### Li2S (antifluorite): finding the share of S replaced by O that gives a target lattice parameter a

At which share of S replaced by O does the lattice parameter a of Li2S (antifluorite) come to 4.88 Å, within 0.05 Å? This is determined here by calculations with AM05, carried out in Quantum ESPRESSO. Only the settings 0, 25, 75 and 100 % were available for the runs.

At 100 %, the first calculation gives a value of 4.60 Å. The opening run sat at one end of the available settings, and the value it produced was too low. The remaining candidates all lie on one side, so 75 % comes next. Its result is 4.91 Å. Since this falls within the tolerance, the search is finished. By interpolation between the results, a value of exactly 4.88 Å corresponds to about 77.4 %.